At which strain along [001] under uniaxial stress does the mean nearest-neighbour distance of Co3Ni2Si10 (C2/m) reach 2.2923 Å, within 0.0010 Å? Calculations with PBEsol in the unnamed code are used to find out. Runs can be done only at -2, -1, 0, +1 and +2 %, and at no other settings.

The search opens with a run at 0 %. The result is 2.2852 Å. So far the result is too low, and stretching a crystal usually moves its atoms apart. That points to +1 %, and the run there gives 2.2926 Å. Close enough to 2.2923 Å, so no further runs are needed. By interpolation, the setting for exactly 2.2923 Å would be about +0.96 %.